The aim was to identify, among 11 crystals that contain rhodium, a crystal whose density of states near the Fermi level equals 0.242 states/eV per atom to within 0.020 states/eV per atom. Calculations at the r2SCAN level were run with GPAW 26.7.0 for one candidate at a time.

The table below gives the previously known mean atomic mass of each candidate.

| candidate | structure | mean atomic mass (u) |
|---|---|---|
| Al2CuRh | P4/mmm | 55.10 |
| RhPbAsP | P3m1 | 104.00 |
| Al2CoRh | Heusler | 53.95 |
| RhGe | P2_13 | 87.77 |
| Al6Cu2Rh | P2/m | 43.54 |
| Al2NiRh | P4/mmm | 53.89 |
| Rh7W | Fm-3m | 113.03 |
| Al3CuRh | P-3m1 | 49.48 |
| Rh2Bi | antifluorite | 138.27 |
| NbAlRhRu | P4mm | 80.97 |
| Ta6PtRh | P4/mmm | 172.96 |

The selection is guided by earlier results for crystals that contain rhodium, in which a higher mean atomic mass mostly went with a higher density of states near the Fermi level. For Rh2Bi, calculated first, the result was 0.477 states/eV per atom. The value exceeds the target. Accordingly, RhGe, whose mean atomic mass is lower at 87.77 u, was calculated next and yielded 0.246 states/eV per atom. This crystal is therefore the one that was sought, and the search is ended.